Here the task is to tune the pressure until the lattice parameter a of PdO (P4_2/mmc) is 3.0056 Å, within 0.0060 Å. The runs are done with PBE in GPAW 26.7.0. Keep in mind that runs exist for 0, 5, 10 and 15 GPa only.

The first run, at 0 GPa, gives 3.0994 Å.

So far the value is too high. Since pressure usually shortens the lattice parameters, the next run uses 10 GPa, which gives 3.0095 Å. That is close enough to the target of 3.0056 Å, and we stop after two runs.